At what pressure does the lattice parameter a of TiRu (CsCl type) come to 3.0689 Å, within 0.0010 Å? Calculations with r2SCAN in VASP answer this. Results are available solely for 0, 2, 4 and 6 GPa.

At 2 GPa the result is 3.0608 Å. It is known that pressure usually shortens the lattice parameters. As the value obtained so far is too low, 0 GPa is chosen next and yields 3.0696 Å. This meets the target within the tolerance and concludes the search. Interpolation between the runs places the exact value of 3.0689 Å at about 0.16 GPa.